To pin down the strain along [0001] under uniaxial stress at which ZrN (NiAs type) had a maximum zone-centre phonon frequency without LO shift of 631.24 cm⁻¹, within 2.00 cm⁻¹, a series of PBEsol runs was made in VASP. Only a fixed set of settings was available for the simulations: -1, -0.5, 0, +0.5 and +1 %.

The search began at 0 %, which gave 640.31 cm⁻¹. That was too high, and a single run could not show which way to go, so a second run followed at +0.5 %. It gave 632.16 cm⁻¹. This result fell within the tolerance, so no further runs were needed. In all, the search took two runs.